The strain along [001] under uniaxial stress at which Be4CdTe5 (I-4m2) attains a prescribed mean nearest-neighbour distance

We search for the strain along [001] under uniaxial stress that gives Be4CdTe5 (I-4m2) a mean nearest-neighbour distance of 2.4870 Å within 0.0005 Å. The mean nearest-neighbour distance is calculated with HISS in the unnamed code. Only the settings -1.6, -0.8, 0, +0.8 and +1.6 % are available for calculation.

Starting at -0.8 %, the result is 2.4824 Å.

The last result was too low. The relevant physical fact is that stretching a crystal usually moves its atoms apart. Accordingly, 0 % was chosen next. This run gave 2.4848 Å.

A linear estimate gives about +0.73 %. The nearest setting that can be used is +0.8 %. It gives 2.4873 Å.

The deviation from 2.4870 Å is within the tolerance. In total, the search took three runs.